The task is to find which of 16 crystals of space group Cm has a minimum direct gap of 2.88 eV, within 0.10 eV. For this, the minimum direct gap of one candidate after another is calculated with HSE06@PBE, using GPAW. The crystal structures used here had been relaxed beforehand with a different method, r2SCAN.

The following table lists the mean atomic mass of each candidate, which is already known.

```
candidate     mean atomic mass (u)
AlInS3                          48
Al3Ga3Sb4As2                    77
Zn2Al3GaO8                      29
AlIn4As4P                       82
Zn4Te3S                         85
MgZnHgTe3                      112
BeCd5SeS5                       68
Al4GaB3As8                      51
Zn2SeS                          60
ZnCd3Te4                       114
AlGaInN3                        42
B6PN5                           14
HfSnO4                          60
Al2Ga2InN5                      38
Mg5HgTe6                        91
Ge2BiSbS5                       71
```

Earlier results for crystals of space group Cm show that those with a higher mean atomic mass mostly have a smaller minimum direct gap. This is used to guide the choice of the next candidate.

To begin with, the minimum direct gap of AlIn4As4P is calculated. It is 0.78 eV.

A lower mean atomic mass should bring the value up, so Zn2Al3GaO8 is chosen, with 29 u. Its result is 4.28 eV.

From the last two results, a straight line suggests a mean atomic mass of about 50 u. The candidate closest to this is Al4GaB3As8, with 51 u, and a value of 1.22 eV is found.

A linear estimate from the last two results gives a mean atomic mass of about 39 u for the target. Among those left, Al2Ga2InN5 is nearest with 38 u. It gives 2.88 eV.

With this crystal the target is reached, so no further candidates need to be calculated.